Target: an ionisation energy of 5.78 eV ± 0.01 eV for HfSn3Se6S2 (single layer). Setting varied: biaxial strain in its plane. Method: PBE, run in SIESTA 5.4.2. Structures had been relaxed with PBEsol before these calculations. The accessible settings are limited to -1.5, -0.75, 0, +0.75 and +1.5 %.

The first run, at 0 %, gives 5.94 eV. Too high. With one run the direction is unknown, so a second run is made at +0.75 %. It gives 6.01 eV.

A straight line through the last two runs reaches the target at about −1.71 %. The nearest available setting is −1.5 %, which gives 5.79 eV. That is within the tolerance. The search stops here, after three runs.